Among 10 crystals of the NiAs type that contain silicon, we look for a mean nearest-neighbour distance of 2.44 Å, give or take 0.02 Å. The candidates are calculated one after another using PET-OMat-S in UPET.

We already have the mean atomic mass for all candidates, as listed below.

```
candidate  mean atomic mass (u)
PtSi                     111.58
SiGe                      50.36
SiSn                      73.40
ZrSi                      59.65
AuSi                     112.53
RuSi                      64.58
HfSi                     103.29
SiC                       20.05
NiSi                      43.39
CoSi                      43.51
```

Earlier results for crystals of the NiAs type that contain silicon show that those with a higher mean atomic mass mostly have a larger mean nearest-neighbour distance. We use this to guide the choice.

Our first calculation is for HfSi, and it gives a mean nearest-neighbour distance of 2.72 Å.

We need to come down, so we try a lower mean atomic mass: RuSi at 64.58 u, which gives 2.43 Å.

That meets the target of 2.44 Å, and this crystal is the one we were after.